Which biaxial strain in the (0001) plane gives Al4InN5 (R-3m) the wanted mean nearest-neighbour distance

For Al4InN5 (R-3m), the biaxial strain in the (0001) plane is varied until the mean nearest-neighbour distance reaches 2.049 Å, within 0.001 Å. Each value comes from PBEsol in Quantum ESPRESSO. Only the settings -2.25, -1.5, -0.75 and 0 % are available for runs.

We start at 0 % and obtain 2.068 Å. The current result is too high, and stretching a crystal usually moves its atoms apart. The search therefore moves to -1.5 % and obtains 2.049 Å. That is close enough to the target of 2.049 Å, and no further runs are needed.